Screening crystals that contain potassium for refractive index

This entry seeks, among 10 crystals that contain potassium, one with a refractive index of 1.631, within 0.020. The refractive index is calculated for one candidate at a time with PBEsol in the unnamed code. The table lists the band gap for each candidate, known from earlier calculations.

| candidate | band gap (eV) |
|---|---|
| K2Na3I5 (I4/mmm) | 3.534 |
| Cs3KI2Cl2 (I4/mmm) | 4.074 |
| K3NaTeSeO8 (P3m1) | 2.834 |
| KIn2Cl3 (Immm) | 2.000 |
| K2Na3Cl5 (I4/mmm) | 4.815 |
| K2TaSbO6 (Fm-3m) | 2.633 |
| K2Na3F5 (I4/mmm) | 5.828 |
| KMgP (P4/nmm) | 1.745 |
| K2Na3Br5 (I4/mmm) | 3.993 |
| K2GaInS4 (I-4) | 2.179 |

For crystals that contain potassium, earlier results show that the refractive index is mostly lower where the band gap is larger. This rule guides which candidate comes next.

The search opens with K2GaInS4, whose refractive index comes out as 2.163. With the result too high, Cs3KI2Cl2 is chosen for its larger band gap of 4.074 eV. It returns 1.627. This is the crystal the search was looking for, found after two runs.